Among 10 crystals that contain vanadium, I look for one whose mean nearest-neighbour distance is 2.1993 Å within 0.0300 Å. Each candidate gets its own r2SCAN+D3(BJ) calculation in VASP. I start from the known mean atomic mass of the candidates, listed here.

```
candidate   structure  mean atomic mass (u)
VS6N2              R3                    30
HfVSe4          P-3m1                    91
VMo3S8           Pmm2                    50
VO4              C2/c                    23
VPtTe2S2         P2/m                    94
VPt2Te3Se3       P3m1                   118
VWMo2Se8           Pm                    88
VP2S6              R3                    34
VS2         CdI2 type                    38
Zr2TiVS8        P-3m1                    45
```

I choose the next candidate using a trend seen earlier for crystals that contain vanadium: where the mean atomic mass is higher, the mean nearest-neighbour distance is mostly larger as well.

1. My first run is for VP2S6, and the result is 2.0665 Å.
2. Since this falls short, the next candidate should have a higher mean atomic mass. I choose Zr2TiVS8, at 45 u, and get 2.4814 Å.
3. The straight line through the last two results crosses the target at a mean atomic mass near 38 u. The nearest candidate still open is VS2, with 38 u, and its result is 2.3352 Å.

After three runs, I stopped the search at this point. The results so far and the rule guiding the search place the wanted crystal at a mean atomic mass between 34 u and 38 u, yet none of the candidates I have not tried falls in that interval. The closest result was that of VP2S6, at 2.0665 Å.